For ZnSe (P4/nmm), the share of Zn replaced by Cd giving a volume per atom of 22.58 Å³ within 0.10 Å³ is sought by calculation (r2SCAN+D4, the unnamed code). Runs can be set up at 0, 25, 50, 75 and 100 %. Intermediate settings are not possible.

Starting at 25 %, the result is 23.28 Å³. Above target. To find the direction, a second run at 0 %: 22.57 Å³. The target was 22.58 Å³, and this result is within tolerance. Done. The interpolated setting for exactly 22.58 Å³ is about 0.4 %.